Using HSEsol in VASP, we calculate the ionisation energy of 13 films that contain oxygen one at a time until one comes to 7.208 eV, within 0.200 eV. All structures used here had first been relaxed with PBE.

For each candidate, the band gap is available from previous calculations and is listed below.

| candidate | crystal structure | film | band gap (eV) |
|---|---|---|---|
| Mg3SeO2(11-20) | P-3m1 | 9.9 Å | 0.62 |
| MgAlGaO4(11-20) | R3m | 7.9 Å | 3.92 |
| InCuO2(11-20) | P6_3/mmc | 8.4 Å | 1.43 |
| MgCdSn2O6(0001) | – | 10 Å, Cd at the surface | 3.56 |
| NaLaO2(110) | I4_1/amd | 5.1 Å | 2.30 |
| Ba2Sr3O5(001) | – | 13 Å, Ba at the surface | 2.17 |
| MgGeO3(001) | C2/c | 10.3 Å | 3.75 |
| MgSnO3(0001) | – | 10 Å, Mg at the surface | 4.49 |
| CaHfTeO2(100) | I4mm | 3.8 Å | 2.42 |
| LaCuO2(11-20) | – | 8 Å, La at the surface | 3.56 |
| Zr2Sn3O10(110) | – | 7 Å, Zr at the surface | 3.31 |
| ZrGeO4(100) | I-4m2 | 3.9 Å | 4.76 |
| Ge6P2N4O3(110) | – | 9 Å, P at the surface | 1.21 |

Earlier results for films that contain oxygen show that those with a larger band gap mostly have a higher ionisation energy, and we use this to guide the choice. Our first choice is Mg3SeO2(11-20). Its ionisation energy is 4.361 eV. To bring the result up, we choose NaLaO2(110), whose band gap is larger at 2.30 eV. The calculation gives 3.923 eV. The rule of thumb fails for NaLaO2(110), whose result lies further from the target. So the band gap is not all that counts. We continue. To bring the result up, we choose MgSnO3(0001), whose band gap is larger at 4.49 eV. The calculation gives 7.394 eV. The value agrees with the target within the tolerance, and the search is complete after three runs.